The question is which of 12 crystals that contain tellurium reaches a median optical transition energy of 4.58 eV, within 0.20 eV. We answer it by calculating one candidate after the other with PBEsol in GPAW. For each candidate, the table lists the minimum direct gap from earlier calculations.

| candidate | minimum direct gap (eV) |
|---|---|
| Al2TeS2 (I4_1md) | 2.621 |
| CdCu2SiTe4 (I-42m) | 0.390 |
| In2Te3 (I4_1md) | 1.226 |
| Ge4Te3Se (Pm) | 0.276 |
| Pb3Te2Se (I4/mmm) | 0.261 |
| Ge4Te2SeS (Cm) | 0.429 |
| Bi2TeO6 (Cmce) | 1.328 |
| Ga2TeSeS (Cc) | 1.850 |
| CuTeCN (P6_3mc) | 1.377 |
| Ga2TeS2 (I4_1md) | 2.126 |
| CdCu2SiTe4 (Ama2) | 0.201 |
| AlGaTeS2 (Imm2) | 2.002 |

Among crystals that contain tellurium, a larger minimum direct gap has mostly gone together with a higher median optical transition energy in earlier results, and this guides our choice.

Starting with CdCu2SiTe4 (I-42m), we obtain 3.08 eV.

This is too low, so we turn to a crystal with a larger minimum direct gap: In2Te3, whose minimum direct gap is 1.226 eV. It gives 3.93 eV.

By a straight-line estimate, we want a minimum direct gap of about 1.865 eV. The remaining candidate closest to this is Ga2TeSeS, at 1.850 eV, and it gives 4.71 eV.

That is close enough to the target of 4.58 eV, so this crystal is our answer.